### Setting the density of Sc2AlGaN4 (P3m1) by biaxial strain in the (0001) plane

The goal is the biaxial strain in the (0001) plane at which Sc2AlGaN4 (P3m1) has a density of 3.995 g/cm³, to within 0.004 g/cm³. Each run uses PBEsol in VASP. The available settings are -0.8, 0, +0.8 and +1.6 %. No others can be computed.

A first calculation at −0.8 % gives 4.052 g/cm³. The result is too high, and stretching a crystal usually lowers its density. So 0 % is the next setting. It yields 4.021 g/cm³. A straight line through the last two results points to +0.67 %. The nearest setting we can use is +0.8 %. It gives 3.993 g/cm³. This meets the target, 3.995 g/cm³, within the tolerance. The search took three runs.

The table lists all runs in the order they were made.

```json
[
  {"strain (%)": -0.8, "density (g/cm³)": 4.052},
  {"strain (%)": 0, "density (g/cm³)": 4.021},
  {"strain (%)": 0.8, "density (g/cm³)": 3.993}
]
```